**Finding a target elastic constant C33 within crystals that contain oxygen**

Which of 11 crystals that contain oxygen has an elastic constant C33 of 236 GPa, within 4 GPa? The elastic constant C33 is calculated for one candidate at a time with PBEsol in the unnamed plane-wave code. Values of the formation energy are already available for all candidates from earlier calculations and are summarized in the following table.

\begin{tabular}{lr}
\hline
candidate & formation energy (eV/atom) \\
\hline
Ba2RuPbO6 (P4/mmm) & -1.77 \\
NiO (R-3m) & -0.64 \\
ZrTiSn2O6 (R3m) & -2.43 \\
Ce3ZrO8 (P4/mmm) & -3.47 \\
YGa2InO6 (P-3m1) & -2.28 \\
AlInO3 (R32) & -2.28 \\
ZnCuO2 (P3m1) & -0.92 \\
Mg2TiSiO6 (R3) & -2.90 \\
GaInO3 (R3c) & -1.75 \\
Ba2ZrGeO6 (P4/mmm) & -2.82 \\
BaGe2PbO6 (P4/mmm) & -1.82 \\
\hline
\end{tabular}

Earlier results for crystals that contain oxygen show that those with a higher formation energy mostly have a lower elastic constant C33. This tendency guides the choice among the candidates. We start with BaGe2PbO6, which gives 280 GPa. The result lies above the target. Moving to a higher formation energy, we calculate ZnCuO2 (formation energy −0.92 eV/atom) and find 219 GPa. The result lies below the target. Moving to a lower formation energy, we calculate GaInO3 (formation energy −1.75 eV/atom) and find 237 GPa. This crystal is therefore the one that was sought, and the search ends after three runs.